# Tuning the strain normal to the plane of ScSb (rock salt) by biaxial strain in the (110) plane

Which biaxial strain in the (110) plane gives ScSb (rock salt) a strain normal to the plane of -0.389 %, within 0.080 %? Runs with PBE in GPAW settle it. The available settings are -1, -0.5, +0.5 and +1 %, and no others can be run.

Starting at -0.5 % gives 0.386 %. The value so far is too high. Since a crystal that is stretched in a plane usually gets thinner across it, the next setting is +0.5 %. It gives -0.387 %. This is within the tolerance of the target, so the search ends.